**Finding the pressure that gives ZrSnPb2O6 (Fm-3m) a chosen lattice parameter a**

The question is this. At what pressure does the lattice parameter a of ZrSnPb2O6 (Fm-3m) reach 8.107 Å, within 0.007 Å? We answer it with PBEsol calculations in GPAW 26.7.0. We can only run the calculations at 0, 2.5, 5 and 7.5 GPa.

The first run is at 7.5 GPa. It gives 8.085 Å. The current value is too low. It is known that pressure usually shortens the lattice parameters. This points towards 5 GPa, which gives 8.120 Å. The target of 8.107 Å lies between the results for 5 GPa and 7.5 GPa. These are neighbouring settings. Neither result is within the tolerance. The closest is 5 GPa, at 8.120 Å. A straight line between the two reaches the target at about 5.9 GPa.